**TiV4Si3 (I4/mcm): adjusting biaxial strain in the (001) plane to reach a set in-plane stress**

We looked for the biaxial strain in the (001) plane at which TiV4Si3 (I4/mcm) has an in-plane stress of 9.1 GPa, to within 1.0 GPa, using MACE-MPA-0 in MACE. Only the settings -2.4, -1.2, +1.2 and +2.4 % were available for the runs.

Starting at +1.2 %, we obtained 4.5 GPa.

Because more stretching needs more tensile stress and the last result was too low, the next setting followed directly: +2.4 %. Its run gave 8.6 GPa. That result met the target of 9.1 GPa, and no further runs were made.